We sought the share of O replaced by Se at which the maximum gap near the Fermi level of LiNbO2 (P6_3/mmc) reaches 1.4 eV to within 0.1 eV, using HSE06 calculations in the unnamed code. Runs are available at 0, 2.78, 6.25 and 25 % and at no other settings.

We began at 2.78 %, which yielded 2.4 eV. The value is too high, and one point alone does not indicate the direction of the trend. A second run at 0 % gave 2.7 eV. From a linear estimate through the last two runs, the target should be reached at roughly 12.0 %. At 6.25 %, the closest accessible setting, the value was 2.1 eV. The last step moved in the right direction but not far enough, so the next calculation was made further on, at 25 %. It gave 1.4 eV. The result is within the tolerance, and no further runs were needed. In total the search took four runs.